**Maximum atomic spin moment of FeNi6Os (C2/m) as a function of biaxial strain in the (001) plane**

We sought the biaxial strain in the (001) plane at which the maximum atomic spin moment of FeNi6Os (C2/m) reaches 2.886 μB within 0.005 μB, using PBE calculations in VASP 6.6.1. Calculations are available only at the following settings: -3, -1.5, 0, +1.5 and +3 %.

We began at +3 %, which yields 2.961 μB. The first run used the extreme setting and returned a value that was too high. This left settings on a single side of it, of which 0 % was tried next. The result was 2.914 μB. A linear estimate from the last two results places the target near −1.8 %. At the closest available setting, −1.5 %, we obtain 2.884 μB. The result is within the tolerance, so no further runs were required.